At which biaxial strain in the (001) plane does ZrTa2C3 (C2/m) have a mean nearest-neighbour distance of 2.257 Å, to within 0.001 Å? Calculations with PBEsol in VASP are used to answer this. For now, the runs are limited to the settings 0, +0.75, +1.5 and +2.25 %.

Starting at 0 %, the calculation gives 2.233 Å. At present the value is too low. Physics tells us that stretching a crystal usually moves its atoms apart, so +1.5 % comes next. Its result is 2.249 Å. A straight line through the last two runs reaches the target at about +2.25 %. The nearest available setting is +2.25 %, which gives 2.257 Å. The search is complete after three runs, since the value meets the tolerance.